At what share of In replaced by Ga does Sc2AlIn3N6 (C2/m) reach a density of 6.61 g/cm³, to within 0.06 g/cm³? I run LDA calculations in Quantum ESPRESSO to answer that. I can run the calculations at 0, 33.3, 66.7 and 100 % and at no other settings.

At 0 %, the first run comes out at 6.80 g/cm³. The first run was made at an extreme of the available settings, and the value obtained was too high. Only the settings on one side therefore remain, and 66.7 % is taken next. It gives 6.22 g/cm³. Going by a straight line through the last two points, the target lies at about 22 %. So I take 33.3 %, the nearest setting, which gives 6.50 g/cm³. Although 6.61 g/cm³ falls between the results for the neighbouring settings 0 % and 33.3 %, neither of them comes within the tolerance, so the search ends without a match. Of the two, 33.3 % comes closest with 6.50 g/cm³, and interpolating linearly between them puts the target near 21 %.